**A worked search: matching a target Debye temperature among crystals that contain tantalum**

The task is to pick, from 10 crystals that contain tantalum, the one whose Debye temperature is 378.7 K within 10.0 K. We work through the candidates one by one, using MACE-MPA-0 in MACE. From earlier calculations, we already know the volume per atom of each candidate. They are listed here.

| candidate | volume per atom (Å³) |
|---|---|
| TiTa2Co8Mo (P3m1) | 12.53 |
| TaBe2SbAs4 (Pmm2) | 22.26 |
| Hf2Ta3NbC6 (Pm) | 11.59 |
| Ta5CoMo4 (P4/mmm) | 16.40 |
| TaWMo2 (Cmm2) | 16.42 |
| TaNbN2 (Amm2) | 10.91 |
| TaNbO4 (Pmmm) | 12.14 |
| Ta2Ni3 (P4/nmm) | 13.83 |
| TaNbCoRu5 (Immm) | 14.54 |
| HfTa2MoC4 (R3m) | 11.25 |

Among crystals that contain tantalum, earlier results show that the Debye temperature is mostly lower when the volume per atom is larger. This guides our choice of candidate.

Our first calculation is for TaBe2SbAs4, with a result of 222.1 K.

The result is below the target. Following the rule of thumb, we move to a smaller volume per atom and choose TaWMo2 (16.42 Å³), which gives 379.6 K.

This crystal matches the target closely enough, and the search is complete.